AlInCu2O4 (P-3m1): setting the band gap through the choice of strain along [0001] under uniaxial stress

The question is at which strain along [0001] under uniaxial stress the band gap of AlInCu2O4 (P-3m1) reaches 2.027 eV, within 0.005 eV. I approached it with HSE06 calculations in VASP 6.6.1. The geometries used here come from an earlier relaxation with PBE. Please keep in mind that only -1.5, -1, -0.5 and 0 % can be computed. Intermediate settings are not accessible.

At 0 %, the calculation gives 1.965 eV. An extreme setting was used first, and the value it produced is too low. The remaining options are all on one side, so the next run is at −1 %, with the result 2.030 eV.

That is close enough to the target of 2.027 eV, and the search concludes after two runs. By interpolating the calculated results, the setting for exactly 2.027 eV comes out at approximately −0.954 %.